A crystal with an energy above the bulk of 0.499 J/m², within 0.010 J/m², was sought among 11 sheets that contain lead. The energy above the bulk was calculated for one candidate after another with PET-MAD-S 1.6+D3(BJ) in UPET. Listed below is the mean nearest-neighbour distance of each candidate, taken from earlier calculations.

```json
[
  {"candidate": "PbI2", "form": "4 layers", "mean nearest-neighbour distance (Å)": 3.240},
  {"candidate": "CdPb3O4", "form": "single layer", "mean nearest-neighbour distance (Å)": 2.283},
  {"candidate": "SnPb3I8", "form": "2 layers", "mean nearest-neighbour distance (Å)": 3.218},
  {"candidate": "ZnPbSe2", "form": "4 layers", "mean nearest-neighbour distance (Å)": 2.576},
  {"candidate": "SnPbO2", "form": "single layer", "mean nearest-neighbour distance (Å)": 2.252},
  {"candidate": "SnPb3O4", "form": "2 layers", "mean nearest-neighbour distance (Å)": 2.188},
  {"candidate": "SiPbCS", "form": "single layer", "mean nearest-neighbour distance (Å)": 2.028},
  {"candidate": "HgPbTe2", "form": "single layer", "mean nearest-neighbour distance (Å)": 2.887},
  {"candidate": "ZnPbTeSe", "form": "2 layers", "mean nearest-neighbour distance (Å)": 2.681},
  {"candidate": "TiPbCl6", "form": "single layer", "mean nearest-neighbour distance (Å)": 2.404},
  {"candidate": "MgPb3I8", "form": "single layer", "mean nearest-neighbour distance (Å)": 3.110}
]
```

For sheets that contain lead, a larger mean nearest-neighbour distance has been found in earlier results to go mostly with a lower energy above the bulk. The choice was guided by this. The first candidate taken was PbI2, and its energy above the bulk came out as 0.187 J/m². Too low a result was obtained, and the next candidate, SnPb3O4, was picked for its smaller mean nearest-neighbour distance of 2.188 Å. Its result is 0.497 J/m². The search ended with SnPb3O4: its value of 0.497 J/m² meets the target, after two runs.